Which of 11 crystals of space group P3m1 reaches a longitudinal speed of sound of 4.8 km/s, within 0.2 km/s? To answer this, I computed the longitudinal speed of sound of one candidate at a time with r2SCAN in VASP. The table below gives the known mean atomic mass of every candidate.

```
candidate	mean atomic mass (u)
ScAlInN3	38.1
GaAlP2	39.7
Al2PN	24.7
GaAlN2	31.2
AlGaBi2	128.7
SrAlSiH	35.9
Cd2HgTeS2	102.9
GaB2SbAs2	60.5
HfWSi	130.1
GdLuO3	76.0
AlGaInSb3	96.1
```

The choice of candidates was guided by earlier results for crystals of space group P3m1, in which a higher mean atomic mass was mostly accompanied by a lower longitudinal speed of sound.

I began with Cd2HgTeS2 and found a longitudinal speed of sound of 3.4 km/s.

This is too low, so I turned to a crystal with a lower mean atomic mass: GdLuO3, whose mean atomic mass is 76.0 u. It gave 4.8 km/s.

The crystal thus meets the criterion, and the search was complete after two runs.